# Screening crystals of space group P-6m2 for a required c-axis lattice thermal conductivity at 300 K

The task is to find which of 8 crystals of space group P-6m2 has a c-axis lattice thermal conductivity at 300 K of 10.73 W/(m K), within 0.60 W/(m K). The c-axis lattice thermal conductivity at 300 K is computed with PET-OMat-S in UPET, one candidate at a time.

The mean atomic mass is already known for every candidate and is listed below.

```
candidate  mean atomic mass (u)
ScGaIn2O6                    44
LaScO3                       46
MgZnO2                       30
GeSn                         96
LaLuO3                       72
SiGe                         50
BaLiAs                       73
AlGaIn2O6                    42
```

For crystals of space group P-6m2, previous results indicate that the c-axis lattice thermal conductivity at 300 K mostly falls as the mean atomic mass rises: a higher mean atomic mass tends to mean a lower c-axis lattice thermal conductivity at 300 K. The choice of candidate follows this trend. First up is BaLiAs, with a calculated c-axis lattice thermal conductivity at 300 K of 2.79 W/(m K). The result falls short, so we pick SiGe, with a lower mean atomic mass of 50 u. Its result is 19.99 W/(m K). That is above the target, so the next candidate should have a higher mean atomic mass: LaLuO3, whose mean atomic mass is 72 u. It gives 10.97 W/(m K). That result is within the tolerance, so this crystal is the one sought.